Screening crystals with the rock-salt structure for a target maximum zone-centre phonon frequency without LO shift

Among 13 crystals with the rock-salt structure, we look for one with a maximum zone-centre phonon frequency without LO shift of 134.1 cm⁻¹ within 7.0 cm⁻¹, calculating candidates one at a time with PBE+D3(BJ) in CP2K 2026.2.

Values of volume per atom for all candidates, taken from earlier calculations, are as follows.

```
candidate  volume per atom (Å³)
LuN                       13.18
LaP                       26.99
ZnO                        9.99
SrSe                      30.19
InTe                      29.88
RbI                       49.81
SnSb                      28.86
SnP                       21.42
KH                        21.71
CdO                       13.38
CsI                       57.51
SrS                       27.24
SrO                       17.43
```

Among crystals with the rock-salt structure, a larger volume per atom has mostly gone with a lower maximum zone-centre phonon frequency without LO shift in earlier results. The choice is guided by this.

We start with SrS, whose maximum zone-centre phonon frequency without LO shift comes out as 186.6 cm⁻¹. This is too high, so a crystal with a larger volume per atom follows: SrSe (30.19 Å³), which gives 137.5 cm⁻¹. This result is within tolerance of the target, so this is the crystal sought.